Searching over the biaxial strain in the (100) plane for a wanted in-plane stress of Fe3Co2Ni (P4/mmm)

Here we search for the biaxial strain in the (100) plane that gives Fe3Co2Ni (P4/mmm) an in-plane stress of 0.462 GPa, to within 0.090 GPa. The calculations are done with PBE, using GPAW 26.7.0. To answer this, we work with a short list of settings: -1, -0.5, +0.5 and +1 %. No other settings can be used for the runs.

As a starting point we choose −1 %, and the calculation gives −0.682 GPa. At this point the result is too low. Here a basic fact helps us: more stretching needs more tensile stress. Following it, we choose −0.5 % for the next run and obtain −0.341 GPa.

A linear estimate from the last two runs puts the target at about +0.68 %. The nearest setting we can use is +0.5 %, which gives 0.482 GPa. We have reached 0.462 GPa within the tolerance, and the search ends here.

Here is a summary of each run in this example, in the same order as they were carried out.

\begin{tabular}{lr}
\hline
strain (\%) & in-plane stress (GPa) \\
\hline
-1 & -0.682 \\
-0.5 & -0.341 \\
0.5 & 0.482 \\
\hline
\end{tabular}